One at a time, candidates from 11 crystals that contain mercury are calculated with r2SCAN in VASP 6.6.1, until one shows an effective electron mass of 0.106 mₑ within 0.007 mₑ. Earlier calculations provide the band gap for all candidates, shown in the table.

```
candidate    structure  band gap (eV)
HgSiO3             R32          0.597
Ag2HgSiSe3O         Cm          0.413
AlCdAgHgTe4        I-4          0.916
Zn7Hg2Te6S3         Cm          0.365
Cd3HgTe3Se          Cm          0.438
Cu2HgSiTe4      Pmn2_1          0.406
Na2HgS2         I4/mmm          1.939
MgHgS2           I-42d          1.698
Ga2HgS4           Ama2          1.058
Mg2Hg2SeS3        P3m1          0.892
HgPb3Te4           R3m          0.696
```

The choice is guided by a trend seen in earlier results for crystals that contain mercury: those with a larger band gap mostly show a larger effective electron mass.

Starting with MgHgS2, the effective electron mass comes out at 0.211 mₑ. Too high, so Ga2HgS4 is tried next, with a smaller band gap of 1.058 eV. Its result is 0.237 mₑ. The result for Ga2HgS4 does not follow the rule of thumb and lies further from the target. Other factors besides the band gap play a part, and the search goes on. To bring the value down, a crystal with a smaller band gap is chosen: Zn7Hg2Te6S3, at 0.365 eV. It gives 0.111 mₑ. That matches the target of 0.106 mₑ, and the search stops with this crystal.